Which of 15 crystals that contain zirconium has a longitudinal speed of sound of 6.45 km/s, within 0.10 km/s? The longitudinal speed of sound is calculated for one candidate at a time, with EAM in LAMMPS 22 Jul 2025.

The table lists the mean atomic mass of all candidates, known beforehand.

```
candidate    structure  mean atomic mass (u)
ZrPd5            F-43m                 103.9
ZrCo2      cubic Laves                  69.7
MgZr3       Cu3Au type                  74.5
ZrAg              R-3m                  99.5
Zr2TiAl         P4/mmm                  64.3
ZrAlFe4           Pmma                  56.9
ZrTaMo            Cmmm                 122.7
ZrCu2Pd         P4/mmm                  81.2
ZrAg5           P4/mmm                 105.1
ZrMo2      cubic Laves                  94.4
Zr2FeCu3          R-3m                  71.5
Zr2FeNi3          R-3m                  69.1
ZrTiW12           Cmmm                 167.5
ZrFe2      cubic Laves                  67.6
ZrTa              R-3m                 136.1
```

Among crystals that contain zirconium, a higher mean atomic mass mostly goes with a lower longitudinal speed of sound. This is known from earlier results. The search uses it to pick candidates. The search starts with ZrAg, which gives 4.24 km/s. The result is below the target. ZrAlFe4 has a lower mean atomic mass (56.9 u) and is tried next. It gives 6.37 km/s. This is the crystal the search was for. The search ends.